Finding a target surface energy among films that contain tantalum

Search among 12 films that contain tantalum for a surface energy of 3.29 J/m², within 0.08 J/m². Each surface energy is calculated separately, with MACE-MPA-0 in MACE 0.3.16.

We start from known values. Earlier calculations give the following mean nearest-neighbour distance for the candidates:

| candidate | crystal structure | film | mean nearest-neighbour distance (Å) |
|---|---|---|---|
| TaW2(001) | Fmmm | 6.7 Å | 2.7867 |
| TaP(11-20) | WC type | 11.6 Å | 2.5066 |
| TaCrO4(100) | Pmn2_1 | 6.1 Å | 1.8508 |
| TaNb2CN2(110) | I4mm | 6.6 Å | 2.1415 |
| TaCrC2(10-10) | R-3m | 4.4 Å | 2.0098 |
| Ta2O5(110) | Cmmm | 11.0 Å | 1.9160 |
| Ta3N5(001) | Cmcm | 15.4 Å | 1.9764 |
| Ta2Ni(101) | I4/mcm | 3.8 Å | 2.5301 |
| TaNb3O8(100) | Cmmm | 3.5 Å | 2.0128 |
| TaCo3(111) | Cu3Au type | 4.1 Å | 2.4782 |
| TaSiC2(11-20) | P6_3mc | 4.8 Å | 1.8893 |
| ScTaO4(010) | P2/c | 5.7 Å | 1.9281 |

In films that contain tantalum, the surface energy is mostly higher where the mean nearest-neighbour distance is larger. Earlier results show this, and we use it to choose.

Ta3N5(001) is calculated first. It gives 1.73 J/m². Since the result is too low, the next candidate has a larger mean nearest-neighbour distance. This is Ta2Ni(101), with 2.5301 Å. Its result: 2.59 J/m². Too low. Next comes a crystal with a larger mean nearest-neighbour distance, TaW2(001) (2.7867 Å). Result: 3.33 J/m². That is close enough to 3.29 J/m². This crystal is the answer.